For SmTi2AlN (P4/mmm), the task is to find the pressure at which the lattice parameter c comes to 4.698 Å, give or take 0.003 Å. The runs were done with PBEsol in VASP 6.6.1. One thing to be aware of is that the setting cannot be varied freely. Runs are possible at 0, 1.5, 3 and 4.5 GPa and at no other values.

Starting at 1.5 GPa, the value is 4.674 Å. The current result is too low, and pressure usually shortens the lattice parameters. Putting those two together, the next setting to try was 0 GPa. It gave 4.697 Å. This is close enough to the target of 4.698 Å, and the search ends after two runs.